### Screening crystals of four elements for a target minimum direct gap

The question was which of 15 crystals of four elements had a minimum direct gap of 1.076 eV, within 0.100 eV. The minimum direct gap was calculated for one candidate at a time with PBE in GPAW. For all candidates, the mean atomic mass was known beforehand:

| candidate | mean atomic mass (u) |
|---|---|
| Cd3PbSe2S2 (Pm) | 95.81 |
| ZrHfGe2O6 (P4/mmm) | 51.10 |
| Rb3NaMg4F12 (Im-3m) | 30.23 |
| Ca2SiCO6 (R32) | 21.62 |
| RbTlSn2I6 (P4/mmm) | 128.87 |
| Y2ScAlO6 (Cm) | 34.57 |
| Sc2Sb2Te5Se (Pm) | 105.04 |
| Ca2TiSiO6 (P4/mmm) | 25.21 |
| MgHgTeSe (Pmm2) | 107.87 |
| BaSrZr2O6 (Fm-3m) | 50.34 |
| MgZnCd2Te4 (I-4) | 103.11 |
| RbBa2PCl2 (P-6m2) | 77.00 |
| NaNbSb2O6 (P4mm) | 45.54 |
| ZnPb3Se2S2 (I4/mmm) | 113.63 |
| Tl12Br8NF (P4/m) | 142.04 |

The choice of candidates followed earlier results for crystals of four elements, in which a higher mean atomic mass mostly came with a smaller minimum direct gap. First, Y2ScAlO6 was taken, giving a minimum direct gap of 3.806 eV. The value lay above the target, so Cd3PbSe2S2, with a higher mean atomic mass (95.81 u), followed. It gave 1.318 eV. Drawing a straight line through the previous two results pointed to a mean atomic mass of about 101.77 u. Among those left, MgZnCd2Te4 (103.11 u) was closest. Its result was 1.106 eV. As this crystal met the target of 1.076 eV, it was taken as the result of the search.